Among 12 films with (100) faces, we look for an ionisation energy of 7.003 eV, within 0.100 eV. Calculations with LDA in GPAW handle one candidate at a time. A separate method, PBEsol, was used to relax the structures first. The following table shows the band gap of each candidate. These values come from earlier calculations.

| candidate | crystal structure | film | band gap (eV) |
|---|---|---|---|
| Al2O3(100) | C2/m | 22.9 Å | 4.3 |
| SiO2(100) | rutile | 8.4 Å | 4.6 |
| Zr3Hf2O10(100) | – | 9 Å, Hf at the surface | 3.2 |
| LiSbBr2F2(100) | Pmn2_1 | 5.9 Å | 2.2 |
| Zn2TeSe(100) | Pmn2_1 | 8.3 Å | 2.0 |
| Al2GaP2N(100) | Imm2 | 3.6 Å | 1.2 |
| Ca2ZrGeB2P2(100) | – | 8 Å, Zr at the surface | 0.3 |
| GaNO4(100) | I-4 | 9.1 Å | 3.1 |
| CdPbS2(100) | Pmn2_1 | 7.7 Å | 1.5 |
| Mg3H2Cl4(100) | I4/mmm | 14.6 Å | 3.7 |
| Si3GeSn2(100) | Imm2 | 8.2 Å, H-capped | 0.8 |
| LiGaO2(100) | Pna2_1 | 10.8 Å | 1.9 |

Among films with (100) faces, a larger band gap usually goes with a higher ionisation energy. The search uses this as a guide.

1. First up is LiGaO2(100), with a result of 6.034 eV.
2. That is too low, so the next candidate should have a larger band gap. The choice is GaNO4(100), whose band gap is 3.1 eV. It gives 7.992 eV.
3. By a linear estimate, the target sits at a band gap of about 2.5 eV. The best match left is LiSbBr2F2(100), whose band gap is 2.2 eV. The calculation gives 6.277 eV.

What the search needed was a crystal with a band gap between 2.2 eV and 3.1 eV. Both the results so far and the rule guiding the search point to that range. Among the candidates not yet tried, none lies inside it. LiSbBr2F2(100) came nearest, with 6.277 eV.